Calculations with PET-OMat-S in UPET are used, one candidate at a time, to find which of 13 crystals of space group C2/m that contain oxygen has a density of 4.967 g/cm³ to within 0.100 g/cm³. The following table gives the known mean atomic mass of every candidate.

```
candidate,mean atomic mass (u)
Mg5Cd2O7,33
TaFeO4,50
Li4MnCo3O8,24
La2AlFeO6,46
ZrTiZn2O6,37
HfWO5,63
NbAlO4,31
Na2CoSnO4,36
Li2NbMn3O8,29
Li2CoRhO4,30
TiNbV2O8,31
InCo2CuO4,45
In2O3,56
```

Among crystals of space group C2/m that contain oxygen, a higher mean atomic mass has mostly gone with a higher density in earlier results, and the choice of candidates follows this. With TaFeO4 as the first candidate, the result is 6.324 g/cm³. Since the value is too high, a crystal with a lower mean atomic mass is chosen next. This is Na2CoSnO4, with 36 u, and it gives 5.053 g/cm³. The tolerance is satisfied, which identifies this crystal as the one the search was looking for.